Finding the biaxial strain in the (001) plane at which Sr2Ti3PbO9 (P4/mmm) has the desired strain normal to the plane

At what biaxial strain in the (001) plane does the strain normal to the plane of Sr2Ti3PbO9 (P4/mmm) reach -0.70 %, within 0.07 %? This is determined by calculations with PBE in VASP. Runs may be made at -1, -0.5, +0.5 and +1 %. No other settings are possible.

A first run is made at +0.5 %. It gives -0.34 %.

The value obtained is too high. Physically, a crystal that is stretched in a plane usually gets thinner across it. The search accordingly proceeds to +1 %, with a result of -0.67 %. This value meets the tolerance, and no further runs are needed.